At which share of Hg replaced by Zn does the volume per atom of Cd3Hg2Te4Se (I-4m2) come to 30.920 Å³, within 0.100 Å³? This was determined from Stillinger-Weber calculations performed in LAMMPS 22 Jul 2025. Runs are available at 0, 25, 50, 75 and 100 % and at no other settings.

The first run was performed at 0 % and gave 32.545 Å³. An extreme setting was used for the first run, and its value exceeded the target. The remaining candidates therefore all lay to one side of it. Moving to 25 % gave 31.990 Å³. From a linear estimate through the last two runs, the target should be reached at roughly 73 %. At 75 %, the closest accessible setting, the value was 30.903 Å³. With this value inside the tolerance, the search was concluded.